For GeSb2Te3Se (single layer), the strain along the line at right angles to a shortest lattice vector under uniaxial stress was varied to bring the minimum direct gap to 1.366 eV, within 0.009 eV. Each run was a PBE0@PBE calculation in GPAW 26.7.0. The crystal structures used here had been relaxed beforehand with PBEsol. For this question, the available settings were 0, +1.2, +2.4 and +3.6 %, and each run used one of these values.

I started at 0 %, which gave 1.544 eV. The value from the first run was too high, and that run had been made at one end of the range of settings. This left only settings on one side, and of these +1.2 % was run next, giving 1.477 eV. A linear estimate based on the last two runs gave about +3.2 %. The run at the nearest available setting, +3.6 %, gave 1.367 eV. This met the target of 1.366 eV within the tolerance, so the search was complete.